The search covers 12 crystals that contain aluminium and looks for a volume per atom of 12.794 Å³, allowing 0.600 Å³. Candidates are calculated singly with PET-MAD-S 1.6, using UPET.

Already known for every candidate, the mean atomic mass is given in the following table.

```
candidate    structure  mean atomic mass (u)
TiTaAl2           P3m1                    71
GaAlAs2             Cm                    62
AlGa2AsP2         Imm2                    51
YAl2InN4          P2/m                    39
TaAl5            P-3m1                    53
AlGa2InSb4       P-4m2                    96
Al2InSbP2         P3m1                    59
YAlGa2N4            Pm                    39
LaScAlN3          P3m1                    42
AlGa5SbP5           Cm                    54
ZnAlInTe2S2         C2                    75
LuTa2AlSe8          Cm                   100
```

The choice is guided by earlier results for crystals that contain aluminium, where the volume per atom is mostly larger when the mean atomic mass is higher.

The first calculation, for TiTaAl2, yields 16.804 Å³.

Since the result lies above the target, a crystal with a lower mean atomic mass is taken next: Al2InSbP2, at 59 u, which gives 25.013 Å³.

Against the rule of thumb, the result for Al2InSbP2 lies further from the target than before, so the mean atomic mass does not account for everything. The search proceeds. With the last result too high, YAl2InN4 is chosen next for its lower mean atomic mass of 39 u. Its calculation gives 10.836 Å³.

The linear estimate from the last two results is a mean atomic mass of about 42 u. Among those left, LaScAlN3 lies closest (42 u) and gives 12.342 Å³.

The result matches the target of 12.794 Å³ within the tolerance, so the search stops with this crystal.